The question in this part is which of 10 crystals that contain silver has an elastic constant C12 of 91.1 GPa, within 5.0 GPa, where the elastic constant C12 is calculated for one candidate at a time with SevenNet-0 in SevenNet.

Earlier calculations provide the formation energy of all the candidates, and these values are collected in the following table.

| candidate | structure | formation energy (eV/atom) |
|---|---|---|
| Al5Ag2 | R-3m | 0.00 |
| TiCu2Ag | F-43m | 0.05 |
| Zn2GaAgS4 | I-42m | -0.65 |
| LaAgTe2 | R-3m | -0.97 |
| AgHF2 | R-3m | -1.30 |
| AlAgRhRu | F-43m | -0.07 |
| Ta2Cu3Ag | P3m1 | 0.24 |
| NaAg | CsCl type | -0.01 |
| ScAlAg2O4 | P-3m1 | -2.10 |
| CoCu6Ag | P4/mmm | 0.12 |

Among crystals that contain silver, previous results suggest that when the formation energy is higher, the elastic constant C12 is mostly higher too, so this relation was used to select candidates. The first candidate is Al5Ag2, whose elastic constant C12 comes out as 68.4 GPa. This is too low, so the next candidate should have a higher formation energy: Ta2Cu3Ag, with a formation energy of 0.24 eV/atom, which gives 162.9 GPa. According to a straight line through the last two results, a formation energy of about 0.06 eV/atom should meet the target. The closest of the remaining crystals is TiCu2Ag, with 0.05 eV/atom, which gives 130.6 GPa. This brings the search to an end without a result. The computed values and the rule behind the search point to a formation energy from 0.00 eV/atom to 0.05 eV/atom for the crystal we want, and the list of untried candidates contains nothing in that window. The closest we came was Al5Ag2, at 68.4 GPa.